### Finding the pressure at which ZnSe (wurtzite) reaches the wanted volume per atom

To see where the volume per atom of ZnSe (wurtzite) comes to 22.060 Å³ within 0.060 Å³, I varied the pressure and calculated each case with PBEsol in VASP 6.6.1. Of all the settings, only 0, 1, 2, 3 and 4 GPa are open to me for runs.

The first calculation was at 0 GPa. It came out at 22.423 Å³. The last result was too high, and since pressure lowers the volume per atom, 2 GPa was the sensible next setting. That run gave 21.792 Å³.

From a linear estimate based on the last two results, the target should lie near 1.2 GPa. I ran the closest available setting, 1 GPa, and got 22.098 Å³. That falls within the tolerance, so I did not need further runs. It took three runs in all.